**NiSi (Pnma): setting the lattice parameter c by pressure**

The question is which pressure brings the lattice parameter c of NiSi (Pnma) to 5.52 Å, within 0.01 Å. Calculations with r2SCAN in GPAW answer it. The set of possible settings is limited to 0, 2, 4, 6 and 8 GPa.

At 8 GPa, the first result is 5.47 Å. The value so far is too low. It is known that pressure usually shortens the lattice parameters. This points to 6 GPa. The run there gave 5.49 Å.

The direction was right, the step too short. So the search continues to 4 GPa. The result is 5.52 Å. This meets the target of 5.52 Å within the tolerance. The search stops after three runs.